Setting the mean nearest-neighbour distance of CoPd (R-3m) by adjusting the strain along [0001] under uniaxial stress

Problem: at which strain along [0001] under uniaxial stress does the mean nearest-neighbour distance of CoPd (R-3m) reach 2.6442 Å, within 0.0020 Å? I answer this with MEAM calculations in LAMMPS. The settings available to me are -1, 0, +1 and +2 %, and nothing in between.

The first run, at −1 %, gives 2.6051 Å. +1 % is the next setting I try, because the value is too low and stretching a crystal usually moves its atoms apart. It yields 2.6306 Å. A linear estimate from the last two runs puts the target at about +2.1 %. I use the nearest setting, +2 %, and obtain 2.6440 Å. I am now within the tolerance of the target and stop after three runs.